Films that contain scandium: a search on band gap

We look for a crystal among 13 films that contain scandium with a band gap of 1.6 eV. A deviation of up to 0.1 eV is accepted. Each candidate is calculated separately with the unnamed code at the r2SCAN+D3(BJ)-ATM level. Earlier calculations cover the mean nearest-neighbour distance of each candidate. The values are collected in this table.

```
candidate        crystal structure                    film  mean nearest-neighbour distance (Å)
Sc5As4Se(110)                 I4/m                  18.1 Å                               2.6390
ScAlN2(110)                 P4/mmm                  19.3 Å                               2.1041
ScHfTaO6(100)               P4_2nm                   7.2 Å                               1.9507
ScIn2Cu3O6(010)               C2/m                   9.8 Å                               1.8888
YSc2N3(110)                      –   9 Å, Y at the surface                               2.2124
YSc4GaN6(110)                    –  9 Å, Ga at the surface                               2.1632
Sc6TeO12(10-11)                R-3                  11.8 Å                               1.9554
YSc4AlN6(110)                    –  9 Å, Al at the surface                               2.1127
ScN(001)                 rock salt                  20.3 Å                               2.2157
Sc3InN4(110)                P4/mmm                   9.1 Å                               2.2002
CuScO2(11-20)                 R-3m                   9.6 Å                               1.8697
ScVO4(001)                  I4_1/a                  10.6 Å                               1.7843
Y2ScInN4(010)                 C2/m                   6.7 Å                               2.1417
```

Earlier results for films that contain scandium show a trend. Those with a larger mean nearest-neighbour distance mostly have a smaller band gap. We use this to guide the choice.

The first candidate is ScIn2Cu3O6(010). Its band gap comes out as 0.9 eV. The value falls short. ScVO4(001) has a smaller mean nearest-neighbour distance, namely 1.7843 Å. We calculate it and get 2.8 eV. A straight line through the last two results puts the target at a mean nearest-neighbour distance of about 1.8503 Å. Of the remaining candidates, CuScO2(11-20) comes nearest (1.8697 Å). It gives 2.6 eV. Result: no match found. The search rule and the data so far put the mean nearest-neighbour distance of the wanted crystal between 1.8697 Å and 1.8888 Å. Every remaining candidate falls outside that range. Closest result: ScIn2Cu3O6(010), 0.9 eV.